### CrAgP2Se6 (single layer): electron affinity as a function of strain along the line at right angles to a shortest lattice vector under uniaxial stress

Which strain along the line at right angles to a shortest lattice vector under uniaxial stress gives CrAgP2Se6 (single layer) an electron affinity of 4.246 eV? The tolerance is 0.007 eV. Runs with HSE06 in VASP 6.6.1 settle this. The structures used here come from an earlier relaxation with PBEsol. Runs are available only at the following settings: 0, +1.2, +2.4 and +3.6 %.

Starting at 0 % gives a value of 4.227 eV.

The first setting tried was the outermost one available. The value it produced was too low. Only one direction is left open. The next run uses +2.4 % and returns 4.296 eV.

Drawing a straight line through the last two results gives about +0.7 %. The closest setting available is +1.2 %. It yields 4.261 eV.

The settings 0 % and +1.2 % are neighbours among those available. The target of 4.246 eV lies between their results. Neither result is within the tolerance. The closer of the two is +1.2 %, with 4.261 eV. A straight line between the two results reaches the target at about +0.7 %.